# Search over biaxial strain in the (010) plane for a chosen in-plane stress in Ga4GeO8 (C2/m)

The in-plane stress of Ga4GeO8 (C2/m) is to be brought to -5.36 GPa, within 0.50 GPa, by adjusting the biaxial strain in the (010) plane. Each setting is calculated with MACE-MPA-0 using MACE 0.3.16. Calculations are available only at the following settings: -2, -1, +1 and +2 %.

The search begins at +1 %, which gives 2.53 GPa. It is known that more stretching needs more tensile stress. With the current value too high, the next run therefore uses -2 % and returns -5.53 GPa. This is within the tolerance, and the search ends after two runs. By interpolation, the value would be exactly -5.36 GPa at about -1.94 %.